**Screening crystals of three elements for a target effective electron mass**

Target: an effective electron mass of 3.1 mₑ, within 0.1 mₑ, among 12 crystals of three elements. Candidates are run one by one with GFN1-xTB in tblite 0.8.0. Structural relaxation used a different method, PBE. Known minimum direct gap of the candidates, from earlier calculations, is listed below.

| candidate | structure | minimum direct gap (eV) |
|---|---|---|
| HfSi4C5 | R3m | 1.57 |
| ZrSi6C7 | R3m | 1.19 |
| Si7SnC8 | Cm | 2.48 |
| Si6GeC7 | R3m | 2.98 |
| Si7PbC8 | P3m1 | 2.30 |
| Si7GeC8 | P3m1 | 2.87 |
| Si6SnC7 | I-4m2 | 2.01 |
| Si5SnC6 | P3m1 | 2.73 |
| ZrSi4C5 | R3m | 1.24 |
| Si5GeN8 | I-4 | 4.87 |
| TiSi4C5 | R3m | 0.90 |
| Si7SnC8 | P3m1 | 2.48 |

Guide for crystals of three elements, from earlier results: a larger minimum direct gap mostly comes with a smaller effective electron mass. ZrSi4C5 is run first and yields 4.1 mₑ. Too high. Next comes Si6SnC7, with a larger minimum direct gap of 2.01 eV, giving 0.4 mₑ. A linear estimate gives a minimum direct gap of about 1.45 eV. The closest remaining candidate is HfSi4C5, at 1.57 eV, with 3.1 mₑ. This is the crystal that was sought, and the search ends.